# Which of the crystals that contain fluorine meets a target minimum direct gap

Among 11 crystals that contain fluorine, which one reaches a minimum direct gap of 6.9 eV, within 0.3 eV? Calculations with HSE06@PBE in GPAW go through them one at a time. Structure relaxation was done separately, with r2SCAN, ahead of the calculations reported here. The mean atomic mass of each candidate is already known and is listed below.

| candidate | mean atomic mass (u) |
|---|---|
| Zn2SnF6 (P-62m) | 40.38 |
| Hg2IF (I4mm) | 136.77 |
| CsRbZrF6 (P-3m1) | 47.07 |
| GaF3 (R-3c) | 31.68 |
| Ca2AsF (P-3m1) | 43.52 |
| ZnF2 (fluorite) | 34.46 |
| CdF2 (fluorite) | 50.14 |
| BaCdSbF (P4/nmm) | 97.62 |
| K3SiF7 (P4/mbm) | 25.31 |
| LiAsF6 (R-3) | 24.48 |
| HgF2 (fluorite) | 79.53 |

For crystals that contain fluorine, earlier data suggest the mean atomic mass and the minimum direct gap mostly move in opposite directions: a higher mean atomic mass usually means a smaller minimum direct gap. This steers the search. We start with BaCdSbF. Its minimum direct gap comes out at 0.8 eV. Too low, so the next pick has a lower mean atomic mass. That is GaF3, at 31.68 u, and it comes out at 7.5 eV. A straight line through the last two results puts the target at a mean atomic mass of about 37.59 u. Of the crystals left, Zn2SnF6 comes nearest, at 40.38 u, and gives 4.6 eV. Joining the last two results with a straight line suggests a mean atomic mass near 33.48 u. Among those left, ZnF2 is nearest with 34.46 u. It comes out at 6.8 eV. The candidate ZnF2 meets the target with 6.8 eV, after four runs.